Here we have 9 crystals of space group P-6m2. We want one whose volume per atom is 14.6 Å³, give or take 0.5 Å³. The runs use PET-MAD-S 1.6 in UPET, one candidate at a time. For each candidate we already know the mean atomic mass:

```
candidate	mean atomic mass (u)
HfNb5N6	60.59
Ta2AsP	116.95
SrAlGe	62.41
Zr2W3N5	80.40
HfNb2VN4	58.91
ZrNb5N6	53.32
Ba2Hf2P3F3	78.16
Pd4SiGe	87.73
TiNb5N6	49.70
```

Among crystals of space group P-6m2, a higher mean atomic mass mostly goes with a larger volume per atom. Earlier results show this. It guides our choice.

The search begins with Zr2W3N5, which gives 10.9 Å³. This is too low. So we pick a crystal with a higher mean atomic mass: Pd4SiGe, with 87.73 u. It gives 14.5 Å³. So this is the crystal we were looking for.